## Which of the crystals that contain silver has the wanted bulk modulus

Which of 8 crystals that contain silver has a bulk modulus of 47.2 GPa, within 0.3 GPa? The bulk modulus is calculated for one candidate at a time, with BEEF-vdW in VASP 6.6.1.

The table below gives the volume per atom for each candidate. The values come from earlier calculations.

```
candidate	structure	volume per atom (Å³)
Al2CuAgTe4	I-4	30.4
Al4Co2AgRu	I4/mmm	13.3
TlAgS2	I-42d	27.3
InAgS2	I-42d	25.9
AgHgSCl	Pmma	28.0
InTlAg2S4	I-4	26.6
AlAgTe2	I-42d	32.2
Mg2AlAgSe4	I-42m	26.5
```

We choose by volume per atom. For crystals that contain silver, a larger volume per atom has mostly gone with a lower bulk modulus.

We begin with Al4Co2AgRu and get 158.7 GPa. The value is too high. A larger volume per atom should help, so we try AgHgSCl (28.0 Å³). It gives 20.2 GPa. From the last two results, a straight line points to a volume per atom near 25.1 Å³. InAgS2 is nearest among the rest, at 25.9 Å³. It gives 47.0 GPa. Result: InAgS2, with 47.0 GPa. This is close enough to 47.2 GPa. In total, three runs were made.